The biaxial strain in the (001) plane is varied until the density of states near the Fermi level of PtMo3 (Pm-3n) equals 0.99 states/eV per atom to within 0.01 states/eV per atom. Each run is a calculation with MS1 in VASP 6.6.1. Runs can be carried out at -2, -1, 0, +1 and +2 % only.

Starting at 0 %, the value obtained is 1.01 states/eV per atom.

This is too high. Since a single run does not show in which direction to move, a second run is made at −1 %, giving 0.99 states/eV per atom.

The result matches the target within the tolerance, and the workflow stops after two runs.